## Choosing the pressure for a wanted lattice parameter c of Sc2AlP3 (P-6m2)

Which pressure brings the lattice parameter c of Sc2AlP3 (P-6m2) to 9.249 Å, within 0.010 Å? r2SCAN calculations in GPAW 26.7.0 give the answer. We can run at 0, 2.5, 5, 7.5 and 10 GPa only.

First run at 10 GPa: 9.147 Å.
The value so far is too low. Since pressure usually shortens the lattice parameters, the next run uses 7.5 GPa, which gives 9.196 Å.
From the last two runs, a straight line points to about 4.8 GPa. Running at the nearest setting, 5 GPa, gives 9.249 Å.
The target, 9.249 Å, is reached within tolerance, so the search ends here after three runs.

For reference, here are all runs described above, in the order they were made:

| pressure (GPa) | c (Å) |
|---|---|
| 10 | 9.147 |
| 7.5 | 9.196 |
| 5 | 9.249 |